## VPt2 (Immm): adjusting biaxial strain in the (100) plane to reach a target volume per atom

Target: a volume per atom of 14.849 Å³ for VPt2 (Immm), with a tolerance of 0.050 Å³. The setting to vary is the biaxial strain in the (100) plane, and the calculations use r2SCAN in VASP 6.6.1. The settings available for the runs are -1.2, 0, +1.2 and +2.4 %, and no others.

The search opens with a run at 0 %, which gives 14.443 Å³. Our value is too low, and stretching a crystal usually gives it more volume. The search therefore moves to +1.2 %, where we get 14.687 Å³. A straight line through the last two runs reaches the target at about +2.0 %. The nearest available setting is +2.4 %, which gives 14.949 Å³. The search stops here. The results for +1.2 % and +2.4 %, adjacent settings, enclose the target of 14.849 Å³, but neither is close enough. We record +2.4 %, with 14.949 Å³, as the closest, and estimate by linear interpolation that the target would be reached at about +1.9 %.